Biaxial strain in the (001) plane needed to reach a target volume per atom for Sr2AsF (P4/mmm)

Goal: find the biaxial strain in the (001) plane at which Sr2AsF (P4/mmm) has a volume per atom of 24.10 Å³ within 0.07 Å³, using PBEsol calculations in VASP. At settings other than -3, -2, -1 and 0 %, no runs can be done.

At 0 %, the first run gives 25.47 Å³. Next is -1 %, chosen because stretching a crystal usually gives it more volume and the value so far is too high. It gives 25.02 Å³. A straight line through the last two runs reaches the target at about -3.0 %. The nearest available setting, -3 %, gives 24.14 Å³. This falls within the tolerance, so the search for 24.10 Å³ ends with three runs.

For reference, every run from the steps above is collected here, in order.

```
strain (%)  volume per atom (Å³)
0                          25.47
-1                         25.02
-3                         24.14
```